This section follows a search for the biaxial strain in the (0001) plane at which the in-plane stress of W4SeS7 (P3m1) equals -3.0 GPa within 0.3 GPa, using PBE+D3(BJ) in VASP 6.6.1. We cannot choose the setting freely, because runs are possible only at -1, -0.5, +0.5 and +1 %.

We start at +0.5 % and obtain 1.5 GPa. As more stretching needs more tensile stress, and the present value is too high, the search moves towards -0.5 %. With this setting we obtain -1.5 GPa. From a straight line through the two latest points, the target should lie near -1.00 %. The closest setting available, -1 %, yields -3.0 GPa. The result therefore meets the target of -3.0 GPa within the tolerance, and we end the search.